This section determines the biaxial strain in the (0001) plane at which the volume per atom of ZrCo6SiGe5 (P6mm) reaches 12.84 Å³, within 0.06 Å³. The question is answered by calculations with MACE-MPA-0 in MACE. Calculations can be performed only at the following settings: -3, -1.5, 0, +1.5 and +3 %.

The starting point is 0 %, which gives 13.14 Å³. It is known that stretching a crystal usually gives it more volume. As the value at this stage is too high, the search proceeds to -1.5 %, which gives 12.85 Å³. The target of 12.84 Å³ is met at -1.5 %, where the result is 12.85 Å³. In all, two runs were made.